# Search over share of Pd replaced by Ru for a chosen shear modulus of Pd (fcc)

Which share of Pd replaced by Ru brings the shear modulus of Pd (fcc) to 101.44 GPa, give or take 7.00 GPa? The answer comes from PBEsol calculations in Quantum ESPRESSO. Results are available for 0, 25, 50, 75 and 100 %, and nowhere in between.

The first run, at 50 %, gives 129.32 GPa. One run cannot show the direction, and this one came out too high. The next run, at 100 %, gives 198.27 GPa. By a linear estimate from the last two runs, the target lies at about 30 %. Running at 25 %, the nearest available setting, gives 99.39 GPa. That result is close enough to 101.44 GPa, and the search stops after three runs.